The question is at which strain along [010] under uniaxial stress the density of BaSnS2 (P2_1/c) reaches 4.45 g/cm³, within 0.01 g/cm³. Calculations with r2SCAN in the unnamed code answer it. We can run calculations at the following settings only: -1, 0, +1 and +2 %.

At 0 %, the first run gives 4.48 g/cm³.

The current value is too high. From physics, stretching a crystal usually lowers its density. The search therefore moves to +2 %. This run gives 4.42 g/cm³.

A linear estimate from the last two runs puts the target near +1.0 %. The closest setting that can be used is +1 %. The run there gives 4.45 g/cm³.

With 4.45 g/cm³ at +1 %, the target is met. The search took three runs.